Target: a density of 4.6 g/cm³, within 0.1 g/cm³, among 12 crystals of space group P-3m1 that contain arsenic. Each candidate is calculated with LDA in SIESTA, one after the other.

The mean atomic mass of each candidate is already known and is listed below.

| candidate | mean atomic mass (u) |
|---|---|
| AlBAs2 | 46.91 |
| AlIn2As3 | 80.23 |
| CaZn2As2 | 64.14 |
| As3Se2S | 69.13 |
| SrZn2As2 | 73.64 |
| BSbAs2 | 70.60 |
| BaMg2As2 | 67.16 |
| GaIn2As3 | 87.35 |
| Ge2As2O5 | 41.68 |
| SrMg2As2 | 57.21 |
| SrCu2As2 | 72.91 |
| Mg3As2 | 44.55 |

Among crystals of space group P-3m1 that contain arsenic, a higher mean atomic mass mostly goes with a higher density, according to earlier results. This guides the choice of candidates.

For AlIn2As3, the first candidate, the result is 6.4 g/cm³. Since the value is above the target, a crystal with a lower mean atomic mass is chosen next. This is SrMg2As2, at 57.21 u, and it gives 3.9 g/cm³. A straight line through the last two results puts the target at a mean atomic mass of about 63.66 u. Of the remaining candidates, CaZn2As2 comes nearest, at 64.14 u, and gives 5.4 g/cm³. The search ends without a match. Based on the results so far and the rule that guided the search, the wanted crystal should have a mean atomic mass between 57.21 u and 64.14 u, but none of the untried candidates falls in this range. The closest result came from SrMg2As2, with 3.9 g/cm³.